Strain along [110] under uniaxial stress required for a given density of ZrO2 (P4_2/nmc)

Calculations with PET-OMat-S in UPET were used to establish at which strain along [110] under uniaxial stress the density of ZrO2 (P4_2/nmc) comes to 5.91 g/cm³, with a tolerance of 0.01 g/cm³. Calculations are available only at -2, -1, 0, +1 and +2 %.

At +1 %, the first calculation yielded 5.87 g/cm³.

Because stretching a crystal usually lowers its density, a result that is too low indicates on which side the next setting lies. 0 % was therefore run, giving 5.90 g/cm³. The required value of 5.91 g/cm³ is reproduced within the tolerance. No further settings were tried.